# Tuning the mean nearest-neighbour distance of Li6Br3N (Fm-3m) by pressure

For Li6Br3N (Fm-3m), we look for the pressure that gives a mean nearest-neighbour distance of 2.1039 Å, accepting a deviation of 0.0090 Å. The runs are done with VASP 6.6.1 at the rSCAN level. For this question, only the settings 0, 4, 8, 12 and 16 GPa are open to us in the runs.

Run 1 is made at 16 GPa. Result: 2.0426 Å. Known from physics: pressure usually brings the atoms closer together. With the current value too low, the search moves to 12 GPa and obtains 2.0720 Å. Drawing a straight line through the last two results, we expect the target near 7.7 GPa. The closest setting we can use is 8 GPa. It gives 2.1078 Å. Since this value is within the tolerance, we stop here, after three runs.